We set out to find which share of S replaced by Se gives SnS2 (I-42d) an effective hole mass of 0.321 mₑ, within 0.010 mₑ, by calculating with PBEsol in VASP. The calculations can only be run at a fixed set of settings, however: 0, 25, 62.5, 87.5 and 100 %.

We begin at 87.5 %, which yields 0.344 mₑ.

The result lies above the target. To learn which way to move, we need a second point, so the next run is at 62.5 %. It comes out at 0.419 mₑ.

On a straight line through the last two points, the target falls at about 95 %. The closest setting we can use is 100 %, and it yields 0.316 mₑ.

This falls within the tolerance of the target, and the search ends after three runs.